# Searching over biaxial strain in the (001) plane for a target band gap in LiCl (rock salt)

The task is to find the biaxial strain in the (001) plane at which LiCl (rock salt) has a band gap of 7.86 eV. A result within 0.02 eV counts. We use HSE06 in VASP 6.6.1. Before these calculations, each structure was relaxed with PBEsol. We can only run the calculation at a fixed set of settings. These are -2, -1, 0, +1 and +2 %.

Our starting point is 0 %. There the value is 7.98 eV. That is too high. One run does not tell us which way to go. So we make a second run, at +2 %. It gives 7.77 eV. Draw a straight line through the last two runs. It reaches the target at about +1.1 %. The nearest available setting is +1 %. It gives 7.87 eV. That meets the tolerance. No further runs are needed.